The question here concerns KI (rock salt): what pressure brings its lattice parameter a to 6.3990 Å, give or take 0.0300 Å? Calculations with r2SCAN, carried out in VASP, provide the answer. Runs can be made at 0, 2, 4, 6 and 8 GPa, but not at values in between or beyond these.

The search opens with a run at 0 GPa, and the result is 7.0949 Å. The result up to this point is too high. It is known that pressure usually shortens the lattice parameters, so the setting has to be shifted accordingly, and with 4 GPa the calculation gives 6.6433 Å. A linear estimate from the last two runs places the target at roughly 6.2 GPa, so the next run is at the nearest available setting, 6 GPa. It gives 6.5143 Å. If the last two results are joined by a straight line, the target falls at about 7.8 GPa. The closest setting on offer is 8 GPa, which gives 6.4113 Å. The result is close enough to the target value of 6.3990 Å to fall within the tolerance, and the search is complete after four runs.